The band gap of Mg2TeSe (I-42d) was to be brought to 3.060 eV, within 0.010 eV, by choice of the biaxial strain in the (001) plane. The runs used HSE06 in VASP. Relaxation of the structures had been done with r2SCAN, ahead of the calculations listed here. Only the settings -2.4, -1.2, 0, +1.2 and +2.4 % were available for the runs.

The first run, at 0 %, gave 3.205 eV. The value was too high. With only one run, the direction was unknown, so a second run followed at +1.2 %, giving 3.131 eV. From the last two runs, a linear estimate pointed to about +2.4 %. At +2.4 %, the nearest setting available, the result was 3.059 eV. With this the target was reached within the tolerance. The search took three runs in total.